Calculations with PBEsol in CP2K 2026.2 are used to find the pressure at which KHf2BiO6 (Amm2) has a band gap of 3.540 eV. A deviation of up to 0.009 eV is accepted. A run can be set up at 0, 5, 10 and 15 GPa, but not at any other setting.

A first run at 0 GPa gives 3.420 eV. The first result, from a setting at the edge of the range, falls short of the target. What is left lies on one side of that setting. The run with 5 GPa follows, and its result is 3.484 eV. Drawing a straight line through the last two results puts the target near 9.4 GPa. The next run is at 10 GPa, the nearest setting available, and gives 3.544 eV. That meets the target within the tolerance, so the search finishes with three runs.